# A screen of crystals that contain germanium for a chosen heat capacity at 300 K

We sought, among 12 crystals that contain germanium, one with a heat capacity at 300 K of 18.9 J/(K·mol of atoms), within 0.2 J/(K·mol of atoms). The heat capacity at 300 K was calculated for one candidate at a time, using PET-OMAD-S in UPET.

Below, the candidates are listed together with their volume per atom, taken from earlier calculations.

| candidate | structure | volume per atom (Å³) |
|---|---|---|
| SiGe3C4 | P-43m | 11.481 |
| VSiGe | I4mm | 13.351 |
| MgCdGe2O6 | R3 | 10.542 |
| SiGe2C | P-4m2 | 16.272 |
| Mg8SiGe3 | Pm-3m | 21.337 |
| Ge3PbO8 | Immm | 10.584 |
| CaGe2 | CdI2 type | 22.470 |
| BaGaGeH | P3m1 | 20.585 |
| Sr2Ge | Pnma | 32.305 |
| SrGaGeH | P3m1 | 18.547 |
| SiGe | P-3m1 | 21.248 |
| BaAlGeH | P3m1 | 20.754 |

Earlier results for crystals that contain germanium show that those with a larger volume per atom mostly have a higher heat capacity at 300 K, and this trend guided the choice of candidates.

1. With BaGaGeH as the first candidate, the heat capacity at 300 K is 20.1 J/(K·mol of atoms).
2. Being too high, the value calls for a smaller volume per atom. For SrGaGeH, with 18.547 Å³, the result is 20.0 J/(K·mol of atoms).
3. Next, SiGe2C was chosen for its smaller volume per atom of 16.272 Å³, since the previous value was too high. It yields 19.9 J/(K·mol of atoms).
4. With the value above the target, we turned to VSiGe, whose volume per atom is smaller at 13.351 Å³, giving 22.5 J/(K·mol of atoms).
5. For VSiGe, the value departs from the target despite the rule of thumb, showing that the volume per atom is not all that matters. We proceeded with the search. Being too high, the value calls for a smaller volume per atom. For MgCdGe2O6, with 10.542 Å³, the result is 18.9 J/(K·mol of atoms).

Accordingly, this is the crystal being sought, found after five runs.